### Finding the pressure at which GeSnTeS (P4/mmm) reaches a target volume per atom

The question is at which pressure the volume per atom of GeSnTeS (P4/mmm) reaches 26.09 Å³, within 0.10 Å³. This can be answered with calculations using MACE-MPA-0 in MACE 0.3.16. Only the following settings can be run: 0, 1, 2 and 3 GPa.

I started at 1 GPa, which gives 25.87 Å³. So far the result is too low, and because pressure lowers the volume per atom, the search moves to 0 GPa. That run gives 26.36 Å³. No setting hits the target. The target of 26.09 Å³ lies between the results for 0 GPa and 1 GPa, which are neighbouring settings, but neither result is within tolerance. The closest is 1 GPa, with 25.87 Å³. A straight line between the two results reaches the target at about 0.6 GPa.